To find the strain along [111] under uniaxial stress at which Ge (diamond) has a volume per atom of 21.842 Å³, within 0.020 Å³, a series of LDA calculations was run in CP2K. Runs can be performed at 0, +1, +2 and +3 %, and at no settings in between.

Starting from +2 %, the first result is 22.149 Å³.
At this point the result is too high. It is known that stretching a crystal usually gives it more volume. This points the search toward +1 %, where the value is 21.988 Å³.
From the last two runs, a linear estimate puts the target at about +0.1 %. The closest setting available is 0 %, and there the result is 21.832 Å³.
This meets the target of 21.842 Å³ within the tolerance, so the search stops after three runs.